The task is to determine the biaxial strain in the (0001) plane that brings the minimum optical phonon frequency of MgZnO2 (P3m1) to 124.94 cm⁻¹ ± 1.00 cm⁻¹, by calculations with PBEsol in VASP. Runs can be performed at -4.5, -3, -1.5 and 0 % and at no other settings.

A first calculation at -3 % yields 113.56 cm⁻¹.

The result lies below the target. To learn which way to move, a second run is made at -1.5 %. It gives 124.52 cm⁻¹. The search ends here, after two runs. The result is within the tolerance.